The question here is which of 12 crystals that contain tantalum has a density of states near the Fermi level of 0.92 states/eV per atom, within 0.03 states/eV per atom. The density of states near the Fermi level is calculated for one candidate at a time with AM05 in Elk. The structures used here were relaxed beforehand with r2SCAN, a separate method from the one used for the properties. The mean atomic mass of every candidate is already known and is listed in the table below.

```
candidate          mean atomic mass (u)
TaAg (P4/nmm)                    144.41
Ta4CN3 (Pm-3m)                    97.23
TaC (rock salt)                   96.48
Ta3Co2Cu (P4/mmm)                120.71
TaRu (CsCl type)                 141.01
TaB2 (P6/mmm)                     67.52
TiTaCu6 (Pmm2)                    76.26
TaSiSnC (Pmm2)                    84.94
TiTa4Ru5 (P4/mmm)                127.70
TaAl (Cmmm)                      103.97
TaWMo2P4 (Amm2)                   85.07
TaCrAlC (P-3m1)                   67.98
```

For crystals that contain tantalum, a higher mean atomic mass has mostly been found together with a higher density of states near the Fermi level in earlier results. The search uses this to decide which candidate to calculate next.

1. The search starts with Ta4CN3, and the calculation gives 0.43 states/eV per atom.
2. This is too low, so the next candidate should have a higher mean atomic mass. The choice is TiTa4Ru5, whose mean atomic mass is 127.70 u, and it gives 0.90 states/eV per atom.

This crystal satisfies the target within the tolerance, which ends the search after two runs.